We search among 8 crystals of space group P31m that contain phosphorus for one whose Debye temperature equals 322.33 K to within 7.00 K. Each candidate is calculated in turn, using r2SCAN in the unnamed code.

The mean atomic mass is already known for every candidate, and the table below lists it.

```
candidate      mean atomic mass (u)
Ga6P5N                           49
GaIn5P6                          69
Ga6PN5                           43
Al3Ga2InP6                       43
Al5InP6                          36
AlGa2In3P6                       58
AlGa2In3As3P3                    69
Al3In3SbAs3P2                    69
```

Earlier results for crystals of space group P31m that contain phosphorus show that those with a higher mean atomic mass mostly have a lower Debye temperature. This trend guides the choice of which candidate to try next.

The search begins with Ga6PN5, which yields 588.71 K.

Because the last value is too high, the next candidate should have a higher mean atomic mass. GaIn5P6, at 69 u, is chosen and yields 320.35 K.

Because this result meets the target of 322.33 K within the tolerance, this crystal is the one the search was after.